Tuning the density of AlN (rock salt) by biaxial strain in the (111) plane

Which biaxial strain in the (111) plane gives AlN (rock salt) a density of 3.921 g/cm³, within 0.010 g/cm³? Runs with MEAM in LAMMPS settle it. The search is limited to -1.6, -0.8, 0, +0.8 and +1.6 %, as runs at other settings are not possible.

A run at +1.6 % yields 3.870 g/cm³. So far the result is too low. Because stretching a crystal usually lowers its density, the search moves to +0.8 %, which gives 3.922 g/cm³.

Close enough to the target. Search finished after two runs. Between the runs, the target of 3.921 g/cm³ lies at about +0.815 %.